The lattice parameter a of 15 crystals of space group Im-3 that contain oxygen is calculated one by one with PBE+U (VASP) until one reaches 7.474 Å within 0.010 Å. Mean atomic mass of each candidate, already known:

| candidate | mean atomic mass (u) |
|---|---|
| YMn3Cr4O12 | 32.7 |
| BaMn4Fe3O12 | 35.8 |
| ErCr7O12 | 36.2 |
| Ni3Sn4PbO12 | 52.5 |
| CaNi3Sn4O12 | 44.1 |
| CaFe3Ru4O12 | 40.2 |
| CaCo3Sn4O12 | 44.2 |
| SrMn4Cu3O12 | 34.5 |
| BaMn4Co3O12 | 36.3 |
| LuMn3Cr4O12 | 37.0 |
| LaMn4Co3O12 | 36.4 |
| NaMn7O12 | 30.0 |
| CdNi3Sn4O12 | 47.8 |
| CaNi3Pt4O12 | 59.4 |
| MnNi7O12 | 32.9 |

Among crystals of space group Im-3 that contain oxygen, those with a higher mean atomic mass have mostly had a larger lattice parameter a in earlier results, so the search uses mean atomic mass as a guide. Began with BaMn4Fe3O12, which gives 7.581 Å. Too high, so the search moves to a lower mean atomic mass. YMn3Cr4O12, with 32.7 u, gives 7.479 Å. This crystal fits. No further candidates checked.